**Finding the biaxial strain in the (010) plane at which AlCuO2 (Pna2_1) attains a chosen mean nearest-neighbour distance**

This section concerns the biaxial strain in the (010) plane needed for the mean nearest-neighbour distance of AlCuO2 (Pna2_1) to reach 1.8232 Å, within a tolerance of 0.0005 Å. I ran PBEsol calculations in VASP 6.6.1 at successive settings. Calculations can be carried out only at the following settings: 0, +1, +2 and +3 %.

My first run used +3 % and gave a value of 1.8307 Å. The value obtained so far was too high. Since stretching a crystal usually moves its atoms apart, I chose +2 % as the next setting, which gave 1.8266 Å.

A linear estimate from the last two runs places the target near +1.2 %. I therefore ran at +1 %, the closest setting available, and obtained 1.8235 Å. This lies within the tolerance around the target of 1.8232 Å, so I ended the search after three runs.